### Finding the share of Se replaced by S that gives Se (Pm-3m) a chosen mean nearest-neighbour distance

Aim: find the share of Se replaced by S at which Se (Pm-3m) has a mean nearest-neighbour distance of 2.666 Å, within 0.020 Å. Method: PBEsol+D3(BJ), run in GPAW. Calculations are limited to 0, 25, 50, 75 and 100 %.

First run at 25 %: the result is 2.700 Å. The value is above the target. With only one run the direction is unclear, so 50 % is tried next, giving 2.620 Å. No setting meets the tolerance. The target of 2.666 Å lies between the results for 25 % and 50 %, which are neighbouring settings, but neither is close enough. The nearer is 25 %, at 2.700 Å. A straight line between the two results reaches 2.666 Å at about 36 %.